**Identifying, among crystals that contain boron, a crystal with the required mean nearest-neighbour distance**

Among 14 crystals that contain boron, we seek one whose mean nearest-neighbour distance is 1.6390 Å within 0.0200 Å, calculating candidates one by one with PBE in CP2K. The candidates, together with their mean atomic mass, already known, are set out below.

```
candidate   structure  mean atomic mass (u)
AlB2N3             Cm                 15.10
CrW2B2C          Amm2                 75.55
LaRh2B2C       I4/mmm                 63.06
B4AsP2N          Amm2                 24.26
Sc3BN4           P3m1                 25.21
AlB2           P6/mmm                 16.20
B3PN2            Imm2                 15.24
Cd3Pb3B2C2      P-6m2                100.45
AlBAs2           P3m1                 46.91
B6AsP2N3         P31m                 20.31
AlB2N3             R3                 15.10
TaB2           P6/mmm                 67.52
CoPdB2         Pmn2_1                 46.74
Ag3BO3           R-3c                 54.63
```

The choice is guided by earlier results for crystals that contain boron, in which the mean nearest-neighbour distance is mostly larger where the mean atomic mass is higher.

We begin with Ag3BO3, which gives 1.7204 Å. The value lies above the target, and CoPdB2, whose mean atomic mass of 46.74 u is lower, is tried next. The result is 1.9770 Å. With CoPdB2, the value has moved in the wrong direction, so factors other than the mean atomic mass must play a part. The search goes on. To lower the result, a candidate with a lower mean atomic mass is needed, and AlB2N3 (Cm) (15.10 u) is calculated next, giving 1.5438 Å. A linear estimate places the target at a mean atomic mass of about 22.05 u, and the remaining candidate nearest to it is B6AsP2N3, whose mean atomic mass is 20.31 u. Its result is 1.7123 Å. Of the candidates not yet calculated, AlB2, with a mean atomic mass of 16.20 u, lies nearest to the linear estimate of 18.04 u. It gives 1.9534 Å. The result for AlB2 has moved away from the target, contrary to the rule of thumb, so the mean atomic mass is evidently not all that matters. The search continues nonetheless. Being too high, the result points towards a lower mean atomic mass. The choice falls on B3PN2 (15.24 u), which gives 1.6487 Å. This crystal therefore meets the requirement, and the search is complete.